### Tuning the ionisation energy of GaSe (P6_3/mmc) by number of layers

Task: find the number of layers at which the ionisation energy of GaSe (P6_3/mmc) reaches 5.228 eV, within 0.030 eV. Calculations with PBE+D3(BJ) in the unnamed plane-wave code answer this. Runs are possible only at 1, 2, 3 and 4 layers.

A first calculation at 2 layers returns 5.466 eV. That is too high. One run cannot show which way to go, so a second one follows at 4 layers. It gives 5.214 eV. Close enough to 5.228 eV. The search stops after two runs.